## Finding the share of Ga replaced by Al at which Ga4GeSb2Te (I-42m) has a desired density

This study addressed the share of Ga replaced by Al required for a density of 4.717 g/cm³ in Ga4GeSb2Te (I-42m), within 0.070 g/cm³. The density was calculated with HSE06 using the unnamed code. Only the settings 0, 25, 50, 75 and 100 % were available for the calculations.

The search began at 100 %, which gave 4.076 g/cm³. Since the opening run at an outermost setting fell short of the target, the search continued on the one remaining side, with 50 %, which yielded 4.720 g/cm³. This met the target of 4.717 g/cm³ within the tolerance, completing the search after two runs.